Search for the biaxial strain in the (001) plane that yields a target mean nearest-neighbour distance in C (diamond)

For C (diamond), the biaxial strain in the (001) plane yielding a mean nearest-neighbour distance of 1.534 Å to within 0.001 Å is sought. PBE calculations with ABINIT 10.8.3 are used for this purpose. Only the settings -2.25, -1.5, -0.75 and 0 % were accessible to the calculations.

At −0.75 %, a value of 1.540 Å is obtained. The current value was too high. Given that stretching a crystal usually moves its atoms apart, a run at −2.25 % was carried out, and 1.527 Å was found.

A straight line through the last two runs reaches the target at about −1.44 %. The nearest available setting, −1.5 %, gives 1.534 Å. This result is within the tolerance, so the search was concluded.